Choosing among crystals of space group Pmm2 to match a set minimum direct gap

Using LDA in CP2K 2026.2, we look through 12 crystals of space group Pmm2 one by one for a minimum direct gap of 3.005 eV, within 0.070 eV. The formation energy of each candidate is already known from earlier calculations and is listed below.

```
candidate   formation energy (eV/atom)
Al2GaInP4                       -0.471
Cd4TeSe3                        -0.481
Si5Ge6Sn                         0.045
Al3BAs2P2                       -0.312
Al2GaBAs4                       -0.196
Al2GaBP4                        -0.367
Al4Sb3P                         -0.270
Mg6Te2SeS3                      -1.149
MgPbSeS                         -0.718
B4SbAsP2                        -0.074
Al2GaBN4                        -1.269
Al2GaBSb4                        0.077
```

In earlier work on crystals of space group Pmm2, the minimum direct gap has generally been smaller where the formation energy is higher, so we pick candidates with that in mind.

We start with Al4Sb3P, which gives 0.651 eV. The value falls short of the target, which points to a lower formation energy. The next candidate is Al2GaBN4, with -1.269 eV/atom, giving 3.000 eV. With 3.000 eV, Al2GaBN4 meets the target of 3.005 eV, after two runs in total.